The task: find the pressure at which Al5AgS8 (F-43m) has an effective hole mass of 0.944 mₑ, give or take 0.006 mₑ. Calculations with PBE, run in VASP 6.6.1, will answer it. Before you choose, check which settings are available. The calculations exist only for 0, 3, 6, 9 and 12 GPa.

Our first try is at 0 GPa, and it gives 1.063 mₑ.

The first run already used a setting at the end of the range, and its value came out too high. That leaves only the settings on one side of it, so the next run uses 6 GPa. It gives 0.946 mₑ. This result is close enough to the target of 0.944 mₑ, and the search stops here after two runs.